Searching crystals of space group R3 that contain antimony for one with a wanted Young's modulus

Here is how I searched the 14 crystals of space group R3 that contain antimony for one with a Young's modulus of 103 GPa, to within 6 GPa. Each Young's modulus was calculated separately with MACE-MPA-0 in MACE.

From earlier calculations, the volume per atom of each candidate is already known, as the table below shows.

| candidate | volume per atom (Å³) |
|---|---|
| K2BiSbO6 | 16.86 |
| Na2NbSbO6 | 13.55 |
| Ti2AgSbO6 | 14.34 |
| Ni4Sb3S5 | 17.08 |
| Ga5SbAs4P2 | 23.76 |
| NaLi3Nb2Sb2O12 | 11.27 |
| Pt4SbP7 | 16.82 |
| LiTiSnSbO6 | 12.27 |
| Cr2BiSbO6 | 13.10 |
| PdPt3BiSb7 | 23.94 |
| Cr2AlSbSe6 | 24.23 |
| PdPt3Bi7Sb | 26.18 |
| In6SbAs4P | 30.04 |
| Na3LiNb2Sb2O12 | 11.89 |

The choice was guided by earlier results for crystals of space group R3 that contain antimony, where those with a larger volume per atom mostly have a lower Young's modulus.

To begin with I took Ti2AgSbO6, which gave 34 GPa.

The value fell short, so I went on to NaLi3Nb2Sb2O12, whose volume per atom of 11.27 Å³ is smaller. It came out at 208 GPa.

The last two results, joined by a straight line, point to a volume per atom of about 13.12 Å³. Among the remaining crystals Cr2BiSbO6 is closest, with 13.10 Å³, and it gave 75 GPa.

A straight line through the last two results puts the target at a volume per atom of about 12.71 Å³. Of the crystals left, LiTiSnSbO6 comes nearest, at 12.27 Å³, and it gave 99 GPa.

This is therefore the crystal the search was meant to find, reached after four runs.